Calculations with PBEsol in Quantum ESPRESSO 7.5 were run to find the biaxial strain in the (001) plane that brings the static permittivity of LaCuSeO (P4/nmm) to 19.1, within 0.1. At present, runs can be set up at -2.4, -1.6, -0.8 and 0 % only.

With the first setting, -2.4 %, the value is 18.6.

Because the opening run already used the outermost setting and came out too low, the search could move in one direction only. The next run used -1.6 %, with the result 19.1.

Since the result falls within the tolerance of the target, the search ends.